# The mean nearest-neighbour distance of Cr4AlCuS8 (F-43m) as a function of biaxial strain in the (111) plane: locating the target

This part of the work searches over biaxial strain in the (111) plane for Cr4AlCuS8 (F-43m) until its mean nearest-neighbour distance matches 2.319 Å to within 0.002 Å, using PET-OMat-S calculations in UPET. The available settings are -2, -1, 0, +1 and +2 %, and nothing in between can be run.

The first run, at −1 %, gives 2.307 Å.

Our current value is too low, and stretching a crystal usually moves its atoms apart. That tells us which side to search, so the next setting was +1 %, giving 2.328 Å.

Drawing a straight line through the last two results puts the target near +0.1 %. We ran the closest available setting, 0 %, and got 2.318 Å.

With that inside the tolerance, we can stop. The search used three runs altogether.